At which biaxial strain in the (0001) plane does the mean nearest-neighbour distance of Hg4Se3S (P3m1) reach 2.5969 Å, to within 0.0020 Å? Calculations with PBEsol in VASP answer the question. The available runs cover -2.4, -1.2, 0, +1.2 and +2.4 % and nothing in between.

We start at -1.2 % and obtain 2.6077 Å. So far the result is too high, and stretching a crystal usually moves its atoms apart. That points the search toward -2.4 %, where the value becomes 2.5975 Å. This lies close enough to the target to end the search.